Screening crystals that contain cadmium for a specified band gap

The aim here is to identify, among 11 crystals that contain cadmium, a crystal whose band gap equals 2.889 eV within 0.100 eV. Candidates are calculated one after another with HSE06@PBE in GPAW. The crystal structures had been relaxed beforehand with PBEsol.

Known values of the mean atomic mass for all candidates are collected in the table below.

```
candidate,mean atomic mass (u)
MgCdHgS3 (P3m1),72
Mg3CdO4 (Cm),31
Mg3CdI2N2 (Cmm2),58
MgGa4CdO8 (R3m),39
MgCd3Se2S2 (Cmm2),73
CdZnS2 (Pm),60
CaCdF4 (C2/m),38
K2ZnCdF6 (P4/mmm),37
Mg3CdO4 (Amm2),31
MgCdTe2 (R3m),98
Mg3CdH5F3 (Amm2),21
```

Previous results for crystals that contain cadmium indicate that the band gap is mostly smaller where the mean atomic mass is higher. This relation informs the selection.

For K2ZnCdF6, the first candidate, the calculation yields 4.974 eV. The result lies above the target. A candidate with a higher mean atomic mass is therefore selected, namely MgCdHgS3, at 72 u, and its calculation yields 1.704 eV. This result is too low, so a crystal with a lower mean atomic mass is taken next: Mg3CdI2N2, with a mean atomic mass of 58 u. It gives 1.660 eV. The result for Mg3CdI2N2 has moved away from the target, contrary to the rule of thumb, which indicates that the mean atomic mass is not the only factor involved. The search nonetheless continues. Since the value falls short of the target, the next candidate should have a lower mean atomic mass. The choice falls on MgGa4CdO8 (39 u), which gives 2.955 eV. With this value, the crystal meets the target of 2.889 eV and the search is complete after four runs.